Task: which of 14 crystals that contain fluorine has a density of 6.55 g/cm³, within 0.10 g/cm³? We calculate the density with PBEsol in SIESTA, one candidate at a time.

The mean atomic mass of each candidate is already known. It is listed below.

| candidate | mean atomic mass (u) |
|---|---|
| MgZnNF (P-6m2) | 31 |
| RbF (rock salt) | 52 |
| Mg2CuAuF6 (Fm-3m) | 42 |
| KCaCO3F (P-6m2) | 23 |
| InF3 (ReO3 type) | 43 |
| SnF2 (P4_12_12) | 52 |
| KInF4 (I-4m2) | 38 |
| PbF2 (Pnma) | 82 |
| KMnF3 (cubic perovskite) | 30 |
| BaCdSbF (P4/nmm) | 98 |
| KSrCO3F (P-6m2) | 29 |
| TlAgGeF6 (F-43m) | 55 |
| BiF3 (ReO3 type) | 66 |
| NaScF4 (R-3m) | 24 |

Earlier results for crystals that contain fluorine show a pattern. Those with a higher mean atomic mass mostly have a higher density. This guides our choice.

First we calculate BiF3. Its density is 4.66 g/cm³. This falls short. We try BaCdSbF, with a higher mean atomic mass of 98 u. It gives 6.50 g/cm³. This value is close enough to 6.55 g/cm³. We have found our crystal.